The task is to find, among 9 sheets that contain selenium, a crystal whose electron affinity is 5.264 eV within 0.050 eV. We use optB88-vdW in SIESTA 5.4.2 and calculate one candidate after the other. The crystal structures had been relaxed with r2SCAN+D3(BJ) before these calculations. The following table shows the band gap for all candidates, known from earlier calculations.

| candidate | form | band gap (eV) |
|---|---|---|
| HfSeS | 3 layers | 0.818 |
| Mo2SeS3 | 2 layers | 1.020 |
| ZrHf3Se8 | 2 layers | 0.616 |
| Bi2Se3 | single layer | 1.259 |
| MoSe2 | single layer | 1.483 |
| WMoSe3S | 2 layers | 1.258 |
| BiSbTe2Se | single layer | 0.802 |
| AlSe | 2 layers | 1.635 |
| Nb2SeS3Br4 | 2 layers | 1.311 |

We pick candidates with one trend in mind. In earlier results for sheets that contain selenium, a larger band gap mostly came with a smaller electron affinity. Starting with Nb2SeS3Br4, we get an electron affinity of 4.366 eV. The result is below the target. We therefore pick a crystal with a smaller band gap, HfSeS (0.818 eV), and get 5.295 eV. This lies within the tolerance of the target, so we have found our crystal.